### Screening crystals that contain aluminium for density

The search looks among 8 crystals that contain aluminium for one with a density of 6.388 g/cm³, within 0.300 g/cm³. Candidates are calculated one by one with SOGGA in VASP. Known values of the mean atomic mass for all candidates are given below.

| candidate | mean atomic mass (u) |
|---|---|
| AlGa2AsN2 (P3m1) | 44.9 |
| Al3Ru3W2 (P-6m2) | 94.0 |
| AlGaNi2 (Heusler) | 53.5 |
| Al4GaCo5 (P4/mmm) | 47.2 |
| MnAlRe (I4mm) | 89.4 |
| Al4CoNi2Ir (Pmmm) | 59.6 |
| Al4C3 (R-3m) | 20.6 |
| Al2O3 (R-3c) | 20.4 |

Earlier results for crystals that contain aluminium show that those with a higher mean atomic mass mostly have a higher density. This trend guided the choice of candidates. The search starts with MnAlRe, which gives 11.766 g/cm³. Too high, so the search moves to a lower mean atomic mass. AlGa2AsN2, with 44.9 u, gives 5.338 g/cm³. Linear estimation places the target at a mean atomic mass near 52.2 u. Among the candidates left, AlGaNi2 lies nearest, at 53.5 u, and its result is 7.607 g/cm³. By a straight line through the two latest results, the target lies near a mean atomic mass of 48.9 u. The nearest remaining candidate is Al4GaCo5, with 47.2 u, which gives 6.981 g/cm³. Closest result: Al4GaCo5, with 6.981 g/cm³. According to the results and the search rule, the wanted mean atomic mass lies between 44.9 u and 47.2 u. None of the untried candidates has a value there.